**Screening of crystals that contain cobalt for mean nearest-neighbour distance**

Which of 13 crystals that contain cobalt has a mean nearest-neighbour distance of 2.62 Å, within 0.01 Å? To answer this, the mean nearest-neighbour distance is calculated for one candidate at a time with PBEsol in VASP 6.6.1.

Known values of the mean atomic mass for all candidates appear in the table below.

```
candidate           mean atomic mass (u)
Mn2CoPd (P4/mmm)                    68.8
AlCo2Cu2 (Imm2)                     54.4
CoNi2Cu2Rh (Pmm2)                   67.7
AlCo3Pb2 (I4/mmm)                  103.0
FeCoNi2 (P4/mmm)                    58.0
CoAgB2 (Amm2)                       47.1
Fe5Co2NiPt2 (P2/m)                  84.6
MnCoAs (Pmm2)                       62.9
CoRuSi (Pm)                         62.7
Co4SiGe (P2_1/m)                    56.1
MnCoNi5Pt (Pmmm)                    75.3
Co3Se4 (C2/m)                       70.4
FeCo2Pd (P2/m)                      70.0
```

For crystals that contain cobalt, earlier results indicate that the mean nearest-neighbour distance is mostly larger where the mean atomic mass is higher. This trend guides the choice.

First in line is FeCo2Pd. Its calculated mean nearest-neighbour distance is 2.55 Å.

A higher mean atomic mass is needed after this low result, and MnCoNi5Pt, at 75.3 u, is calculated next, giving 2.48 Å.

With MnCoNi5Pt, the value moves away from the target despite the rule of thumb, so the mean atomic mass cannot be all that counts. The search proceeds. Because the last result is too low, Fe5Co2NiPt2 is chosen next for its higher mean atomic mass, 84.6 u. It yields 2.46 Å.

Against expectation from the mean atomic mass, the value for Fe5Co2NiPt2 lies further from the target. Other factors evidently play a part, and the search continues. Since the result falls short of the target, the next candidate is AlCo3Pb2, with a higher mean atomic mass of 103.0 u. Its result is 2.62 Å.

In total four runs were needed to find the crystal that was looked for.